## Locating the share of S replaced by Se at which LiGaS2 (I-42d) reached the desired band gap

The search concerned LiGaS2 (I-42d): at which share of S replaced by Se would its band gap be 2.482 eV, within 0.040 eV? It was carried out with rev-vdW-DF2 in CP2K. No settings other than 0, 25, 50, 75 and 100 % could be used for the runs.

The value obtained in the first run, at 100 %, was 1.868 eV. A value that was too low came from the first run, which had used the outermost setting. This left settings on a single side, and the run with 50 % that came next gave 2.292 eV. A linear estimate from the last two runs placed the target near 28 %. The run was made at the nearest available setting, 25 %, and gave 2.481 eV. The result was therefore close enough to the target of 2.482 eV, and no further runs were made.